The target is a transverse strain of 0.772 % for TiN (rock salt), with a tolerance of 0.100 %. Runs with GFN1-xTB in tblite 0.8.0 are made at different values of the strain along [001] under uniaxial stress until it is met. Calculations are available only at -3, -1.5, +1.5 and +3 %.

The initial run is made at −1.5 % and gives 0.479 %. The value so far is too low. It is known that a crystal that is stretched in one direction usually shrinks across it. The next run therefore uses −3 %, which gives 1.001 %. The neighbouring settings −3 % and −1.5 % bracket the target of 0.772 %. Neither result lies within the tolerance. The closer of the two is −3 %, with 1.001 %. A straight line between the two results reaches the target at about −2.3 %.